Objective: find the share of Hf replaced by Zr at which the lattice parameter a of HfO2 (Pca2_1) reaches 5.2463 Å, within 0.0020 Å. Method: r2SCAN calculations in the unnamed plane-wave code. Runs are available only at the following settings: 0, 25, 50, 75 and 100 %.

At 100 %, the first result is 5.2867 Å.
The extreme setting used first gave a value above the target, so the search continues on one side only, with 75 %. The result is 5.2763 Å.
A straight line through the last two runs reaches the target at about 3 %. The nearest available setting is 0 %, which gives 5.2467 Å.
This satisfies the tolerance, so no further runs are needed. Total: three runs.